For Al3In2P4N (Cm), we looked for the biaxial strain in the (010) plane at which the band gap was 0.687 eV, give or take 0.030 eV. We ran SCAN in VASP at one setting after another. The structures used here came from an earlier relaxation with PBEsol. We could only run calculations at -2, -1, 0, +1 and +2 %, so we limited the search to these settings.

We began with a run at -1 %, which gave 1.168 eV. Too high. One run did not tell us the direction, so we made a second one at +1 % and got 0.869 eV.

A linear estimate from the last two runs put the target near +2.2 %. We used +2 %, the closest setting we could take, and obtained 0.695 eV. The value lay within the tolerance, and the search was complete after three runs.